Screening crystals of 5 elements by band gap

The task is to find, among 12 crystals of 5 elements, a crystal whose band gap is 0.818 eV to within 0.200 eV. I run LDA calculations in ABINIT for one candidate after another. As a guide, here is the known mean atomic mass of each candidate.

```
candidate	structure	mean atomic mass (u)
NaAlH2CO5	Imma	14.40
NaLiTaVO6	R3	35.78
LiAlH2CO5	Imma	12.79
ZrTiSn2S2O4	I4mm	50.46
BaSrHfTiO6	Pmm2	54.73
AlGaIn2As2P2	Pmm2	67.27
BaCaHfTiO6	I-4	49.98
BaSrTiSnO6	Pmm2	48.75
GaInB2Sb2P2	P3m1	63.95
KLiTaNbO6	F-43m	41.59
Ba2AlGaSi2H2	Cm	53.69
ZrTiCd2S2O4	I4mm	49.20
```

I choose the next candidate using a trend from earlier results: in crystals of 5 elements, a higher mean atomic mass mostly comes with a smaller band gap.

My first calculation is for LiAlH2CO5, and it gives 5.151 eV.

That is too high, so I turn to a crystal with a higher mean atomic mass: BaSrHfTiO6, whose mean atomic mass is 54.73 u. It gives 2.545 eV.

Too high, so the next candidate should have a higher mean atomic mass. I pick AlGaIn2As2P2, with 67.27 u, which gives 0.716 eV.

That matches the target of 0.818 eV, and I stop after three runs.